On the biaxial strain in the (0001) plane required for a chosen density of states near the Fermi level in LaTi2BiO6 (R32)

For LaTi2BiO6 (R32), we seek the biaxial strain in the (0001) plane that yields a density of states near the Fermi level of 0.361 states/eV per atom to within 0.005 states/eV per atom, by means of PBEsol calculations in SIESTA. Runs are available exclusively at -0.8, 0, +0.8 and +1.6 %, and no intermediate settings were examined.

A first run is performed at 0 % and gives 0.423 states/eV per atom.

As the result lies above the target and the direction of change is not yet known, a second calculation is carried out at −0.8 %. It gives 0.451 states/eV per atom.

A linear estimate from the two latest runs gives approximately +1.77 %. Running at the nearest available setting, +1.6 %, yields 0.359 states/eV per atom.

The target is reproduced within the tolerance, and the search terminates at this point.